Problem: find a crystal among 11 films that contain selenium with an ionisation energy of 6.007 eV, within 0.060 eV. Method: calculate the ionisation energy with PBE in GPAW 26.7.0, candidate by candidate. The crystal structures were relaxed beforehand with PBEsol.

From earlier calculations we know the band gap of each candidate. These values are collected below.

| candidate | crystal structure | film | band gap (eV) |
|---|---|---|---|
| Ta3In3Se4O8(001) | – | 8 Å, Se at the surface | 0.404 |
| InCuSe2(110) | I-42d | 4.1 Å | 1.414 |
| Hf2SeO3(001) | – | 10 Å, Se at the surface | 2.041 |
| Ti2SeO3(001) | – | 9 Å, Se at the surface | 1.671 |
| BeCdSeS(11-20) | R3m | 3.9 Å | 2.823 |
| In2CdSe4(101) | I-42m | 5.2 Å | 1.403 |
| Zn5SeS4(010) | Cm | 7.7 Å | 2.451 |
| MgCdSe2(11-20) | R-3m | 3.9 Å | 1.269 |
| Cd4TeSe3(10-10) | – | 15 Å, Te at the surface | 0.653 |
| SnPbSe2(11-20) | R-3m | 8.5 Å | 0.813 |
| NaBiSeS(11-20) | R3m | 8.2 Å | 1.669 |

Among films that contain selenium, a larger band gap mostly goes with a higher ionisation energy, according to earlier results. We use this to choose the next candidate.

The search starts with InCuSe2(110), which gives 5.064 eV. This is too low, so the next candidate should have a larger band gap: Zn5SeS4(010), with 2.451 eV. It gives 5.998 eV. Its value matches the target of 6.007 eV within the tolerance, and the search stops after two runs.